**Which biaxial strain in the (0001) plane gives HfCdB2O6 (R-3) the wanted mean nearest-neighbour distance**

I looked for the biaxial strain in the (0001) plane that brings the mean nearest-neighbour distance of HfCdB2O6 (R-3) to 1.549 Å, within 0.001 Å, using PBEsol in GPAW and trying one setting after another. Bear in mind that the calculations can be set up at 0, +0.8, +1.6 and +2.4 % and at no other settings.

I started at 0 % and got 1.545 Å.

Since the value was too low and stretching a crystal usually moves its atoms apart, the sensible next step was +0.8 %. It gave 1.549 Å.

Since this lies within the tolerance, the search was complete after two runs.